Density of states near the Fermi level across crystals that contain sulfur: looking for a match to the target

We looked for a crystal among 9 crystals that contain sulfur whose density of states near the Fermi level is 0.679 states/eV per atom, within 0.030 states/eV per atom, calculating one candidate at a time using AM05 in VASP. Structures were relaxed with PBEsol first, and the properties were then calculated on those fixed structures with a different method. For each candidate the mean atomic mass is already known. It is listed here.

```json
[
  {"candidate": "Mn2S3 (R-3c)", "mean atomic mass (u)": 41.2},
  {"candidate": "RbLaTi2S6 (P4/mmm)", "mean atomic mass (u)": 51.2},
  {"candidate": "Au8S (Immm)", "mean atomic mass (u)": 178.6},
  {"candidate": "Mg2CdSnS4 (P4/mmm)", "mean atomic mass (u)": 51.0},
  {"candidate": "Al3GaS4 (I-42m)", "mean atomic mass (u)": 34.9},
  {"candidate": "Ba2SrRuS6 (R-3)", "mean atomic mass (u)": 65.6},
  {"candidate": "Mn4TeSeS2 (P-6m2)", "mean atomic mass (u)": 61.3},
  {"candidate": "NaTiS2 (R-3m)", "mean atomic mass (u)": 33.7},
  {"candidate": "Ba2NbSiS6 (P-3m1)", "mean atomic mass (u)": 58.8}
]
```

Within crystals that contain sulfur, the mean atomic mass and the density of states near the Fermi level have mostly risen together in earlier results: a higher mean atomic mass, a higher density of states near the Fermi level. That helps decide where to look. First in line is Ba2NbSiS6. Its density of states near the Fermi level is 0.325 states/eV per atom. The value falls short, which points to a crystal with a higher mean atomic mass. Next is Ba2SrRuS6 (65.6 u), giving 1.015 states/eV per atom. Above the target, so the search turns to a lower mean atomic mass. For Mn4TeSeS2, with a mean atomic mass of 61.3 u, the result is 0.816 states/eV per atom. No match found. The guiding rule and the data gathered point to a mean atomic mass from 58.8 u to 61.3 u, and none of the remaining candidates has one in that interval. Closest so far: Mn4TeSeS2, with 0.816 states/eV per atom.